**Tuning the width of the top valence band of NaI (rock salt) by isotropic strain**

This search determines the isotropic strain that brings the width of the top valence band of NaI (rock salt) to 1.09 eV, within 0.01 eV. Calculations use PBEsol and are performed in the unnamed code. Runs are available only at the following settings: -3, -2.5, -2, -1.5, -0.5, 0, +0.5, +1, +1.5, +2, +2.5 and +3 %.

The initial calculation at 0 % yields 1.00 eV. Since the value falls short of the target and a single point gives no slope, a run at -1.5 % follows. Result: 1.09 eV. The tolerance is met. No further runs are made.